Selecting a crystal with a target maximum atomic spin moment from films with (11-20) faces

This section seeks, among 14 films with (11-20) faces, a crystal whose maximum atomic spin moment equals 1.48 μB to within 0.20 μB, with each candidate calculated in turn using PBEsol as implemented in VASP 6.6.1.

The table below gives the mean nearest-neighbour distance of the candidates, taken from earlier calculations.

| candidate | crystal structure | film | mean nearest-neighbour distance (Å) |
|---|---|---|---|
| EuZn2AsP(11-20) | P3m1 | 4.1 Å | 2.489 |
| FeMo2(11-20) | CdI2 type | 6.5 Å | 2.576 |
| CoPtO2(11-20) | R-3m | 4.2 Å | 1.864 |
| Co3CuPd2(11-20) | – | 8 Å, Cu at the surface | 2.377 |
| LiCrPBr(11-20) | P3m1 | 3.5 Å | 2.387 |
| CrAgTe2(11-20) | P-3m1 | 8.3 Å | 2.667 |
| VC(11-20) | WC type | 5.6 Å | 1.952 |
| HfTiN2(11-20) | P-6m2 | 6.0 Å | 2.020 |
| FeNi(11-20) | R-3m | 4.9 Å | 2.394 |
| MnCdTe2(11-20) | P3m1 | 9.0 Å | 2.689 |
| NiPt(11-20) | WC type | 5.4 Å | 2.461 |
| CoRh(11-20) | R-3m | 5.2 Å | 2.447 |
| CoPd(11-20) | R-3m | 9.2 Å | 2.480 |
| AlCoNi(11-20) | P3m1 | 6.5 Å | 2.367 |

Previous results for films with (11-20) faces suggest a common trend: where the mean nearest-neighbour distance is larger, the maximum atomic spin moment is mostly larger as well, and the search draws on this. The search opens with EuZn2AsP(11-20), for which the maximum atomic spin moment comes to 6.62 μB. The result lies above the target, so the next candidate should have a smaller mean nearest-neighbour distance. This is VC(11-20), whose mean nearest-neighbour distance is 1.952 Å, and it yields 0.10 μB. A linear estimate from the two latest results gives a mean nearest-neighbour distance of about 2.066 Å for the target, and HfTiN2(11-20), which at 2.020 Å comes nearest among the remaining crystals, gives 0.36 μB. A linear estimate based on the last two results suggests a mean nearest-neighbour distance of about 2.313 Å. Of the remaining crystals, AlCoNi(11-20) (2.367 Å) lies nearest to this, and its result is 1.47 μB. With this result, the crystal in question is identified as the one that was sought, after four runs in total.